The question here is which of 8 films with (10-10) faces that contain gallium reaches a work function of 3.60 eV, within 0.04 eV. Candidates are calculated one after the other with PBEsol, using GPAW.

The following table collects the mean nearest-neighbour distance of the candidates, as found in earlier calculations.

| candidate | crystal structure | film | mean nearest-neighbour distance (Å) |
|---|---|---|---|
| YGaPt(10-10) | P-62m | 6.3 Å | 2.68 |
| Al4Ga5Sn(10-10) | – | 8 Å, Sn at the surface | 2.76 |
| GaCuAuSn(10-10) | – | 7 Å, Ga at the surface | 2.56 |
| Ga2Fe5Ge3(10-10) | – | 7 Å, Ga at the surface | 2.37 |
| Ti2Ga(10-10) | P6_3/mmc | 3.9 Å | 2.59 |
| ZnAl4Ga5(10-10) | – | 8 Å, Zn at the surface | 2.73 |
| YGaPb(10-10) | P-62m | 19.9 Å | 2.85 |
| Ta2GaC(10-10) | P6_3/mmc | 5.4 Å | 2.27 |

Within films with (10-10) faces that contain gallium, previous results show an opposite trend between the two properties: as the mean nearest-neighbour distance increases, the work function mostly decreases. The next candidate is chosen with this in mind. The search starts with YGaPt(10-10), whose work function turns out to be 3.14 eV. Too low, so the next choice is GaCuAuSn(10-10), whose mean nearest-neighbour distance is smaller (2.56 Å). The result is 4.30 eV. A linear estimate from the last two results places the target near a mean nearest-neighbour distance of 2.63 Å. The closest remaining candidate is Ti2Ga(10-10), at 2.59 Å. It gives 4.02 eV. The search ends here without a match. Judging by the results so far and by the rule that guided the search, the wanted crystal should have a mean nearest-neighbour distance between 2.59 Å and 2.68 Å, but none of the untried candidates lies in that range. The closest result was that of Ti2Ga(10-10), at 4.02 eV.